Among 13 crystals of two elements, is there one whose minimum direct gap comes to 1.0 eV, within 0.2 eV? The minimum direct gap of each candidate is worked out in turn, using r2SCAN+D3(BJ) in VASP 6.6.1.

The mean atomic mass of each candidate is already known, and is listed below.

| candidate | structure | mean atomic mass (u) |
|---|---|---|
| NbF5 | I4/m | 31.32 |
| AlP | zinc blende | 28.98 |
| HgCl2 | fluorite | 90.50 |
| MgTe | rock salt | 75.95 |
| LiCl | CsCl type | 21.20 |
| SnS2 | P6_3mc | 60.94 |
| SnF4 | I4/mmm | 38.94 |
| As2O3 | Fd-3m | 39.57 |
| Sb2S3 | Pnma | 67.94 |
| GaTe | R-3m | 98.66 |
| GaN | zinc blende | 41.87 |
| CuBr | wurtzite | 71.72 |
| BiTe2 | C2/m | 154.73 |

The choice is guided by what earlier results show for crystals of two elements: those with a higher mean atomic mass mostly have a smaller minimum direct gap.

For As2O3, the first crystal calculated, the minimum direct gap is 4.6 eV.

That is too high, so the next candidate should have a higher mean atomic mass: GaTe, with 98.66 u. It gives 0.9 eV.

With 0.9 eV, GaTe hits the target of 1.0 eV, after two runs in total.